# On the choice of share of Sb replaced by As that gives AlGa2InSb4 (Cm) a desired lattice parameter a

This section follows a search for the share of Sb replaced by As that gives AlGa2InSb4 (Cm) a lattice parameter a of 14.29 Å, within 0.05 Å, the lattice parameter a being calculated with PBE in GPAW 26.7.0. At our disposal are runs at the settings 0, 25, 50, 75 and 100 % and at no others, and it is within this set that the answer has to be found.

The search opens with a run at 0 %, which gives 14.80 Å.

The search began at an end of the available settings, where the result proved too high. With every remaining option on the opposite side, the natural next step was 50 %, and it produced 14.29 Å. The result falls within the tolerance of the target, and the search is complete after two runs.